A search is made among 12 crystals of space group P6_3/mmc that contain carbon for a Debye temperature of 344.03 K, within 10.00 K. One candidate at a time is calculated, with MACE-MPA-0 in MACE 0.3.16. The mean atomic mass of each candidate is already known and is listed below.

| candidate | mean atomic mass (u) |
|---|---|
| Nb3AlC2 | 55.0 |
| NbMnC2 | 43.0 |
| Hf2AlC | 99.0 |
| LiGaC | 29.6 |
| Nb4Al3C6 | 40.4 |
| Sb2CS | 71.9 |
| C | 12.0 |
| Ta4Al3C6 | 67.4 |
| Zr2RuC | 73.9 |
| Hf4Al3C6 | 66.7 |
| Nb2RuC | 74.7 |
| Ta3VC2 | 103.0 |

Previous results for crystals of space group P6_3/mmc that contain carbon indicate that a higher mean atomic mass mostly comes with a lower Debye temperature. Candidates were chosen with this in mind.

The first candidate is Nb2RuC, with a Debye temperature of 387.56 K. Since the last value exceeds the target, a candidate with a higher mean atomic mass is chosen. Hf2AlC (99.0 u) gives 399.95 K. The result for Hf2AlC moved away from the target, against the rule of thumb. So the mean atomic mass is not all that counts. The search continues. To bring the result down, Ta3VC2 is calculated next, with a higher mean atomic mass of 103.0 u. It gives 354.03 K. This crystal is the one sought, and the search ends.